## Screening crystals of space group C222 by mean nearest-neighbour distance

The task is to pick from 9 crystals of space group C222 the one whose mean nearest-neighbour distance is 2.48 Å, to within 0.03 Å. Each candidate in turn is calculated with MACE-MPA-0, using MACE.

The mean atomic mass of every candidate is known in advance. It is listed below.

```
candidate   mean atomic mass (u)
Hf2NbVO8                    52.4
Zr2HfTiSe8                  86.7
Ta2VSi6                     64.6
AgSn8Sb                    117.9
ZrHf2NbO8                   55.8
HfNbGe2O8                   45.4
HfSi2GeO8                   36.3
NbAl6Mo2                    49.6
AgPdSn8                    116.4
```

Earlier results on crystals of space group C222 show mean atomic mass and mean nearest-neighbour distance rising together in most cases. So a higher mean atomic mass points to a larger mean nearest-neighbour distance.

1. The first candidate is ZrHf2NbO8. Its mean nearest-neighbour distance comes out as 2.07 Å.
2. This lies below the target. We move to a higher mean atomic mass and pick Zr2HfTiSe8 (86.7 u). It gives 2.61 Å.
3. This lies above the target. We move to a lower mean atomic mass and pick Ta2VSi6 (64.6 u). It gives 2.54 Å.

The search stopped after three runs without a match. The guiding rule and the results place the wanted mean atomic mass between 55.8 u and 64.6 u. No untried crystal lies in this interval. The closest value, 2.54 Å, belonged to Ta2VSi6.